Which of 13 crystals of two elements has a refractive index at 589 nm with excitons of 1.855, within 0.020? We answer this by calculating the refractive index at 589 nm with excitons with HSE06+BSE in VASP, one candidate after the other. We did not relax the structures with the same method: that step was done with r2SCAN.

The following table gives the energy of the first bright exciton for each candidate, as obtained in earlier calculations.

| candidate | first bright exciton (eV) |
|---|---|
| ZrO2 (Pbcn) | 5.5 |
| BaF2 (P-62m) | 7.3 |
| CaCl2 (Pnnm) | 5.8 |
| Al2O3 (Cmc2_1) | 5.1 |
| BeO (zinc blende) | 8.8 |
| Ta2O5 (C2/c) | 4.4 |
| BeO (wurtzite) | 8.7 |
| CO2 (P4_12_12) | 8.3 |
| Rb2O (antifluorite) | 2.7 |
| HfO2 (I4_1/amd) | 5.7 |
| CaCl2 (Pbcn) | 6.0 |
| ZrO2 (I4_1/amd) | 5.2 |
| CaO (rock salt) | 5.1 |

In earlier results for crystals of two elements, the refractive index at 589 nm with excitons has mostly been lower where the energy of the first bright exciton is higher, so the energy of the first bright exciton serves as a guide for picking candidates.

The search begins with CaO, whose refractive index at 589 nm with excitons is 2.043. That is too high, so the next candidate has a higher energy of the first bright exciton: CaCl2 (Pbcn), with 6.0 eV. It gives 1.835. Its result is within the tolerance, so the search stops here with this crystal as the answer.